Goal: find the share of Cd replaced by Zn that brings the formation energy of Cd4TeSe2S (Pmm2) to -0.65 eV/atom, give or take 0.01 eV/atom. Method: PBE, code: VASP. The setup allows runs at 0, 25, 50, 75 and 100 % and at nothing in between.

A first calculation at 0 % yields -0.57 eV/atom.

Because the first run already used an extreme setting and its value was too high, the search can only move in one direction. We tried 50 % next, which gives -0.59 eV/atom.

Since the last step fell short, the next setting is 75 %, beyond it. It yields -0.63 eV/atom.

We moved in the right direction, just not far enough. The next run is at 100 %, further on, and gives -0.65 eV/atom.

-0.65 eV/atom at 100 % meets the target of -0.65 eV/atom, so we stop here after four runs.